Runs with PBE in VASP are used to find the pressure at which Fe4Co3 (R3) reaches a volume per atom of 10.0 Å³. A deviation of up to 0.1 Å³ is accepted. Calculations are available only at 0, 2.5, 5 and 10 GPa.

A first calculation at 0 GPa yields 11.4 Å³. A result that is too high calls for a change of setting. The change is chosen because pressure lowers the volume per atom. 5 GPa is taken next. It yields 11.2 Å³. The direction is right, the step too short. The next setting is 10 GPa. It yields 10.0 Å³. This value is close enough to the target. The search is complete.